Calculations with PET-OMat-S in UPET are used, one candidate at a time, to find which of 14 crystals of space group P3m1 reaches a minimum optical phonon frequency of 39.1 cm⁻¹, allowing 2.0 cm⁻¹.

The table below lists the mean nearest-neighbour distance for each candidate, taken from earlier calculations.

| candidate | mean nearest-neighbour distance (Å) |
|---|---|
| AlGa2AsP2 | 2.397 |
| CdCu3S4 | 2.298 |
| ZnCd2SeS2 | 2.514 |
| Ta3Ga2Mo3C4 | 2.259 |
| LiInTe2 | 2.837 |
| Ge3Pb | 2.595 |
| GaIn2As2N | 2.322 |
| Mg4SiSn3P8 | 2.421 |
| Ge2Pb3C | 2.557 |
| Cd2PCl | 2.571 |
| Ti3Pt3SiGe2 | 2.561 |
| Mg2CdCo3O6 | 2.159 |
| Mn3PtRu2Sb3 | 2.619 |
| MgCuO2 | 2.033 |

For crystals of space group P3m1, earlier calculations indicate that where the mean nearest-neighbour distance is larger, the minimum optical phonon frequency is mostly lower. This trend steers the search.

The first candidate is AlGa2AsP2, with a calculated minimum optical phonon frequency of 67.2 cm⁻¹.

To bring the result down, a crystal with a larger mean nearest-neighbour distance is needed, and Mn3PtRu2Sb3, with a mean nearest-neighbour distance of 2.619 Å, gives 27.9 cm⁻¹.

A straight line through the last two results puts the target at a mean nearest-neighbour distance of about 2.556 Å. Of the candidates left, Ge2Pb3C comes nearest, at 2.557 Å, and gives 24.4 cm⁻¹.

The result for Ge2Pb3C moved away from the target, against the rule of thumb, so the mean nearest-neighbour distance is clearly not all that counts. The search continues nonetheless. To bring the result up, a crystal with a smaller mean nearest-neighbour distance is needed, and Mg4SiSn3P8, with a mean nearest-neighbour distance of 2.421 Å, gives 45.6 cm⁻¹.

Following a straight line through the last two results, the target should lie at a mean nearest-neighbour distance of about 2.463 Å. The nearest candidate still available is ZnCd2SeS2, with 2.514 Å, and it gives 37.9 cm⁻¹.

With this the result falls inside the tolerance, which identifies the crystal that was looked for.